The question is which biaxial strain in the (100) plane brings the mean nearest-neighbour distance of Ba2TiTaO6 (P4/mmm) to 2.176 Å, within 0.002 Å. Calculations with PBEsol in VASP 6.6.1 answer it. The set of possible settings is limited to -2.4, -1.2, 0, +1.2 and +2.4 %.

The search starts at 0 %. The result is 2.168 Å. The value so far is too low. It is known that stretching a crystal usually moves its atoms apart. This points to +1.2 %. The run there gave 2.172 Å. Fitting a straight line to the last two points puts the target at about +2.4 %. The run at +2.4 %, the nearest option, gives 2.176 Å. This is close enough to 2.176 Å. The search is complete.